# Selecting from crystals that contain germanium by effective hole mass

The task is to find, among 11 crystals that contain germanium, a crystal with an effective hole mass of 1.295 mₑ within 0.050 mₑ. We use PBEsol in the unnamed plane-wave code and treat the candidates one by one. Earlier calculations give the band gap of each candidate, as the following table lists.

```
candidate	structure	band gap (eV)
Si4GeC5	I-4	1.36
GeC3O8	C2	4.17
ZrGeO4	Cmmm	1.36
SiGe3Sn2N8	Cm	1.13
MgZnSiGeP4	I-4	1.21
GeO2	rutile	1.57
HfGeO4	Cmmm	1.57
ZrSiGeSnO8	Imm2	1.97
SiGe5N8	R-3m	2.13
Si2GeSnO8	Imm2	2.60
SiGe5	Imm2	0.30
```

The choice of candidates draws on earlier results for crystals that contain germanium: within this group, a larger effective hole mass mostly accompanies a larger band gap.

For GeC3O8, our first candidate, the calculation yields 2.082 mₑ. Too high a value calls for a smaller band gap. With 2.60 eV, Si2GeSnO8 fits, and its calculation yields 1.314 mₑ. Here the result agrees with the target of 1.295 mₑ, which identifies this crystal as the one sought.